Finding the strain along [001] under uniaxial stress that gives NaTaO3 (cubic perovskite) a chosen volume per atom

Here we look for the strain along [001] under uniaxial stress at which the volume per atom of NaTaO3 (cubic perovskite) equals 12.707 Å³, within 0.030 Å³, based on SevenNet-0+D3(BJ) calculations in SevenNet. Runs are available only at the following settings: -3, -1.5, 0, +1.5 and +3 %.

The first run, at −3 %, gives 12.202 Å³.

The value so far is too low. Since stretching a crystal usually gives it more volume, the next setting to try is 0 %, and it gives 12.460 Å³.

A linear estimate from the last two runs points to about +2.9 %. The run is made at +3 %, the nearest available setting, and yields 12.720 Å³.

This result is close enough to the target of 12.707 Å³, and the search stops after three runs.